In this example we ask which of 13 crystals that contain silicon has an elastic constant C33 of 130.94 GPa, within 10.00 GPa. The elastic constant C33 is calculated for one candidate at a time, using PBE in GPAW. Before we begin, it is helpful to see the volume per atom of each candidate. The values in the table come from earlier calculations.

| candidate | structure | volume per atom (Å³) |
|---|---|---|
| Si5GeSnC5 | R3 | 12.946 |
| MoSiC2 | P6_3mc | 11.742 |
| Si3C | P-4m2 | 14.948 |
| MoSiC2 | P-4m2 | 11.868 |
| MoSiAs | P4/nmm | 15.579 |
| Si2Sn | P-3m1 | 25.243 |
| Si4SnC5 | P3m1 | 11.642 |
| Si3PbC4 | P3m1 | 12.363 |
| TaNbSi2 | P4/mmm | 17.081 |
| ZrHfSi2 | P4/mmm | 19.441 |
| TiSiC2 | P6_3mc | 11.857 |
| Si7Sn | P-4m2 | 22.152 |
| SiO2 | rutile | 8.138 |

Among crystals that contain silicon, a larger volume per atom has mostly gone together with a lower elastic constant C33 in earlier results. This helps us decide which candidate to try next.

To begin with, we calculate Si5GeSnC5 and find an elastic constant C33 of 384.50 GPa.

We are above the target, so we look for a larger volume per atom. The choice falls on Si7Sn, with 22.152 Å³, which gives 133.95 GPa.

Since the value lies within the tolerance, this is the crystal we set out to find. In total the search required two runs.